This section determines the pressure for which Ge (diamond) has a mean nearest-neighbour distance of 2.4375 Å, with a tolerance of 0.0040 Å. The calculations were done with UPET 0.3.1 at the PET-MAD-S 1.6 level. Runs are limited to 0, 2, 4 and 8 GPa.

Run 1 at 4 GPa gives 2.4167 Å. So far the value is too low. It is known that pressure usually brings the atoms closer together. The next setting is therefore 0 GPa, which gives 2.4631 Å. A straight line through the last two points meets the target at about 2.2 GPa, so the next run is at 2 GPa, the nearest available setting. It gives 2.4379 Å. The deviation from the target is within the tolerance, which ends the search.